We looked for the biaxial strain in the (110) plane at which the Fermi velocity of AlRu (CsCl type) comes to 6.82 ×10⁵ m/s, give or take 0.01 ×10⁵ m/s. All runs were done with HISS+SOC in the unnamed code. Keep in mind that results exist only at -1.6, -0.8, 0, +0.8 and +1.6 %.

The search begins at 0 %, with a result of 6.90 ×10⁵ m/s.

That is too high, and one run doesn't show which way to go, so a second run follows at -1.6 %. It gives 7.10 ×10⁵ m/s.

A straight line through the last two runs reaches the target at about +0.64 %. The nearest available setting is +0.8 %, which gives 6.85 ×10⁵ m/s.

Since the last step helped but not enough, we push on to +1.6 %, which gives 6.82 ×10⁵ m/s.

That is within the tolerance, so the search stops here.